# Search for a given density of states near the Fermi level among films that contain lithium

The question addressed here is which of 11 films that contain lithium has a density of states near the Fermi level of 0.743 states/eV per atom, within 0.020 states/eV per atom. The density of states near the Fermi level is calculated for one candidate at a time with PBEsol in the unnamed plane-wave code. Previous calculations have established the mean nearest-neighbour distance of each candidate, and these values are summarized in the table.

```
candidate	crystal structure	film	mean nearest-neighbour distance (Å)
LiOsO3(11-20)	R-3c	7.6 Å	1.8612
Li4VFeO4F2(100)	–	9 Å, Fe at the surface	1.9126
Li3Zn2Ag5(110)	–	11 Å, Zn at the surface	2.6687
Li2CdAg(110)	–	9 Å, Ag at the surface	2.7421
SrCaLi4(10-10)	–	11 Å, Sr at the surface	3.1600
LiAg(110)	–	10 Å, Ag at the surface	2.5742
CaLi2(10-10)	P6_3/mmc	15.9 Å	3.1886
Li3ZnGa2(010)	–	9 Å, Zn at the surface	2.6236
Li5Sc2(110)	–	11 Å, Sc at the surface	3.0227
LiTiO2(11-20)	R-3m	8.6 Å	1.9576
NaLi(110)	–	10 Å, Na at the surface	2.9466
```

Earlier results for films that contain lithium show that those with a larger mean nearest-neighbour distance mostly have a higher density of states near the Fermi level, and this tendency guides the choice of candidates.

1. The search begins with LiAg(110), for which the calculation gives 0.323 states/eV per atom.
2. This result is too low, so a crystal with a larger mean nearest-neighbour distance is taken next: CaLi2(10-10), whose mean nearest-neighbour distance is 3.1886 Å. It gives 0.740 states/eV per atom.

This crystal is therefore the one sought, and the search concludes.